Control of the density of Si2GeN4 (Pm) by the biaxial strain in the (001) plane

The aim is to find the biaxial strain in the (001) plane that brings the density of Si2GeN4 (Pm) to 3.844 g/cm³ within 0.010 g/cm³. We calculate this with PBE in GPAW. We compute this quantity only at -2, -1, 0, +1 and +2 %.

At +1 %, the calculation yields 3.802 g/cm³. With the current value too low, we turn to 0 %, because stretching a crystal usually lowers its density. This run yields 3.849 g/cm³.

We reach the target at 0 %, where the calculation gives 3.849 g/cm³. An interpolation between the calculated points reaches 3.844 g/cm³ exactly at about +0.11 %.